**A crystal with a given formation energy among crystals that contain indium**

This section looks for a formation energy of -0.3830 eV/atom among 13 crystals that contain indium, with a tolerance of 0.0900 eV/atom. Calculations use SevenNet-0 in SevenNet and are done one by one. Earlier calculations provide the volume per atom for all candidates. They are listed here.

| candidate | volume per atom (Å³) |
|---|---|
| Al2GaInSb4 (I-42m) | 31.721 |
| In3Ag (I4/mmm) | 24.593 |
| In8As5P3 (Amm2) | 28.261 |
| ScInN2 (C2) | 12.243 |
| AlInSbAs (Pm) | 29.630 |
| In4As3P (Cm) | 28.671 |
| Mg2Al3InO8 (Cm) | 10.752 |
| LaIn4Bi3O12 (Pm) | 14.329 |
| Ce2InO2 (I4/mmm) | 21.123 |
| InAu2 (P6_3/mmc) | 19.698 |
| AlGa3In2As6 (P3m1) | 25.654 |
| In6IrSn2O8 (Fm-3m) | 16.678 |
| LuGaIn2 (P4/mmm) | 22.745 |

Earlier data on crystals that contain indium show a trend. A larger volume per atom mostly comes with a higher formation energy. We start with Ce2InO2, which gives -2.4501 eV/atom. Too low. Next is AlInSbAs, whose volume per atom is larger at 29.630 Å³. The result is -0.2362 eV/atom. Drawing a straight line through the last two results gives a volume per atom near 29.066 Å³. Next is In4As3P, with 28.671 Å³. It gives -0.2238 eV/atom. Contrary to the rule of thumb, the result for In4As3P moved away from the target. The volume per atom is not the only factor here. We go on. To bring the value down, a crystal with a smaller volume per atom is chosen. This is In8As5P3 (28.261 Å³), which gives -0.2217 eV/atom. In8As5P3 did not follow the expected trend. Its result moved away from the target, so the volume per atom does not explain everything. The search continues. To bring the value down, a crystal with a smaller volume per atom is chosen. This is AlGa3In2As6 (25.654 Å³), which gives -0.3142 eV/atom. This meets the target of -0.3830 eV/atom. The search ends here.